Using r2SCAN in VASP, we look for the pressure at which Rh (fcc) reaches a density of 12.633 g/cm³, allowing a deviation of 0.030 g/cm³. The calculations can only be run at the following settings: 0, 5, 10 and 15 GPa.

Our first run is at 0 GPa. It gives 12.412 g/cm³. Our current result is too low. We know from physics that pressure raises the density. This points to 5 GPa as the next setting, and the calculation gives 12.626 g/cm³. With this value inside the tolerance, the search is complete after two runs.